We want the biaxial strain in the (0001) plane at which Co3NiSi4 (R3) has a strain normal to the plane of 1.103 %, within 0.200 %. To find it, runs are made with PBE in VASP. The choice of settings is limited to -3, -1.5, +1.5 and +3 %, and no further values can be calculated.

We begin at +3 %, which gives -2.031 %. The current value is too low. It is known that a crystal that is stretched in a plane usually gets thinner across it, so the appropriate next step is -1.5 %, for which the value is 1.194 %. The value lies inside the tolerance, so the search finishes with two runs. If we interpolate between the runs, the value of exactly 1.103 % corresponds to about -1.37 %.